Target: band gap of Bi2TeSe2 (R-3m) equal to 0.80 eV (tolerance 0.01 eV). Varied: strain along [0001] under uniaxial stress. Method: LDA, SIESTA. Structure relaxation was carried out with HSE06+D3 prior to the calculations reported here. Runs exist for 0, +1.2, +2.4 and +3.6 % only. Other settings are not covered.

At 0 %, the first calculation yields 0.75 eV. The search started at an end of the setting range. That run gave a value below the target, so the remaining candidates all lie on one side of it. +2.4 % is next and gives 0.87 eV.

From the last two points, a straight line predicts the target at about +1.0 %. Running at +1.2 %, the nearest available value, gives 0.80 eV. This is within the tolerance, and the search ends.